Matching a required density of states near the Fermi level within crystals that contain tin

Among 12 crystals that contain tin, one with a density of states near the Fermi level of 0.40 states/eV per atom, within 0.01 states/eV per atom, is sought. Calculations use rev-vdW-DF2 in CP2K, one candidate per run.

Known mean nearest-neighbour distances of the candidates, from earlier calculations, are as follows.

| candidate | mean nearest-neighbour distance (Å) |
|---|---|
| LaRhSn3 (I4mm) | 2.776 |
| HgSnSe2 (P-6m2) | 2.726 |
| GeSn (R-3m) | 2.676 |
| PtSn (NiAs type) | 2.781 |
| Ge5Sn (Imm2) | 2.532 |
| SnO2 (fluorite) | 2.248 |
| Si3GeSnC3 (P3m1) | 2.019 |
| LuPd2Sn (Heusler) | 2.910 |
| GeSn (zinc blende) | 2.701 |
| GeSnC8 (R3m) | 1.663 |
| SiSnC2 (R3m) | 1.831 |
| CuPdSnBi (P3m1) | 2.731 |

Guide for crystals that contain tin: a larger mean nearest-neighbour distance mostly means a higher density of states near the Fermi level, according to earlier results.

1. Starting with SnO2, the calculated density of states near the Fermi level is 0.20 states/eV per atom.
2. The last value is too low. Moving to a larger mean nearest-neighbour distance, the next candidate is LuPd2Sn, with 2.910 Å. It gives 0.45 states/eV per atom.
3. A straight line through the last two results places the target at a mean nearest-neighbour distance of about 2.778 Å. Of the remaining candidates, LaRhSn3 is nearest, at 2.776 Å, and gives 0.36 states/eV per atom.
4. By a linear estimate from the last two results, the target lies at a mean nearest-neighbour distance near 2.836 Å. PtSn, at 2.781 Å, is the closest remaining candidate and gives 0.40 states/eV per atom.

The target of 0.40 states/eV per atom is met by this crystal, and the search stops here.